Of 10 point defects in crystals that contain zirconium, the one whose defect formation energy equals 5.039 eV to within 0.200 eV is to be identified. Calculations are done singly, with rev-vdW-DF2 using VASP.

The table below lists the outward shift of the neighbours of the candidates, taken from previous calculations.

| candidate | crystal structure | defect | mean outward shift of neighbours (Å) |
|---|---|---|---|
| ZrC | R3m | Zr vacancy (site 2 of 2), cell of 27 atoms | 0.1 |
| ZrHfSn2Se4S4 | P3m1 | Se vacancy (site 3 of 4), cell of 35 atoms | 0.0 |
| ZrTiSeS3 | P3m1 | Se vacancy, cell of 23 atoms | 0.2 |
| ZrHfS4 | P-3m1 | Zr vacancy, cell of 23 atoms | 0.3 |
| ZrSeS | P3m1 | S-on-Se antisite, cell of 27 atoms | 0.0 |
| ZrTiSe2S2 | P-3m1 | Se vacancy, cell of 23 atoms | 0.0 |
| ZrHfTe2S2 | Pm | Zr vacancy, cell of 23 atoms | 0.0 |
| Zr2HfS6 | P-3m1 | Zr-on-Hf antisite, cell of 36 atoms | 0.0 |
| ZrMoTe2Se2 | Pm | Se-on-Te antisite (3-fold site), cell of 24 atoms | 0.0 |
| ZrWSb2Cl2 | P-6m2 | W-on-Sb antisite, cell of 24 atoms | -0.2 |

In earlier work on point defects in crystals that contain zirconium, crystals with a larger outward shift of the neighbours have mostly shown a higher defect formation energy. The next candidate is chosen with this in mind. Starting with the Se vacancy in ZrTiSe2S2, the result was 3.032 eV. The value lies below the target. The next calculation was for the Zr vacancy in ZrC, which has a larger outward shift of the neighbours (0.1 Å), and the result was 5.004 eV. The result for the Zr vacancy in ZrC, 5.004 eV, meets the target. It was found after two runs.